# Finding the pressure at which SiGeSn2 (R3m) reaches a target lattice parameter c

Target: a lattice parameter c of 20.76 Å ± 0.01 Å for SiGeSn2 (R3m). Runs with PBEsol in GPAW vary the pressure until the target is met. Runs are possible only at 0, 0.5, 1 and 1.5 GPa.

A run at 1 GPa opens the search with 20.81 Å.

Because pressure usually shortens the lattice parameters, a value that is too high calls for a step toward 1.5 GPa. That run yields 20.76 Å.

The result is close enough to the target of 20.76 Å. The search stops here.